Question: which of 16 crystals that contain tin has a bulk modulus of 68.09 GPa, within 3.00 GPa? The bulk modulus is calculated with GFN1-xTB in tblite 0.8.0, one candidate at a time. The mean nearest-neighbour distance of each candidate, known from earlier calculations, is listed below.

| candidate | structure | mean nearest-neighbour distance (Å) |
|---|---|---|
| SiGe4Sn2Pb | Pm | 2.5523 |
| Si5Ge3Sn2 | Cm | 2.4543 |
| Si5Sn | Amm2 | 2.4263 |
| Si6GeSn5 | P3m1 | 2.4886 |
| Si7Sn | I-42m | 2.4272 |
| Ge7Sn5 | R3 | 2.5229 |
| Si7Sn | Amm2 | 2.4275 |
| Si4GeSn3 | Fmm2 | 2.4809 |
| Si5Sn | I-4m2 | 2.4400 |
| GeSn4 | R-3m | 2.6955 |
| Si3Ge2Sn | Imm2 | 2.4620 |
| Si5Ge4SnC2 | Cm | 2.1565 |
| Si5Sn | Imm2 | 2.4243 |
| Si7SnC8 | Pm | 1.9299 |
| Si4SnC3 | P3m1 | 1.9628 |
| SiSn4 | R-3m | 2.6862 |

Earlier results for crystals that contain tin show that those with a larger mean nearest-neighbour distance mostly have a lower bulk modulus. This guides the choice of candidates.

The first candidate is SiGe4Sn2Pb. Its bulk modulus comes out as 60.81 GPa.

This is too low, so a crystal with a smaller mean nearest-neighbour distance is next: Ge7Sn5, with a mean nearest-neighbour distance of 2.5229 Å. It gives 66.97 GPa.

This crystal satisfies the tolerance for the target value 68.09 GPa, which ends the search after two runs.